Searching among crystals of space group Imm2 that contain nitrogen for a given maximum zone-centre phonon frequency without LO shift

Among 12 crystals of space group Imm2 that contain nitrogen, we look for one whose maximum zone-centre phonon frequency without LO shift is 475.6 cm⁻¹, allowing 10.0 cm⁻¹. Each candidate's maximum zone-centre phonon frequency without LO shift is calculated in turn using PBE in the unnamed code. The following table gives the bulk modulus of every candidate, as found in earlier calculations.

| candidate | bulk modulus (GPa) |
|---|---|
| YScInN3 | 166.74 |
| Zr3Sn3N8 | 175.93 |
| TaVN2 | 325.52 |
| TaNb2CN2 | 291.20 |
| TiNb3N4 | 296.23 |
| Hf3Pb3N8 | 149.94 |
| TiTaN2 | 290.90 |
| AlIn2As2N | 72.11 |
| Zr3Hf3N8 | 209.09 |
| GaIn2As2N | 65.10 |
| In5AsN4 | 98.25 |
| Al2GaAsN2 | 124.48 |

For crystals of space group Imm2 that contain nitrogen, earlier results indicate that the bulk modulus and the maximum zone-centre phonon frequency without LO shift mostly rise together, with a higher bulk modulus going with a higher maximum zone-centre phonon frequency without LO shift. We let this guide the search. The search starts with In5AsN4, for which the result is 515.2 cm⁻¹. The value is too high. A lower bulk modulus should help, so we take GaIn2As2N, whose bulk modulus is 65.10 GPa, and obtain 472.7 cm⁻¹. We have therefore found the crystal in question and can stop here.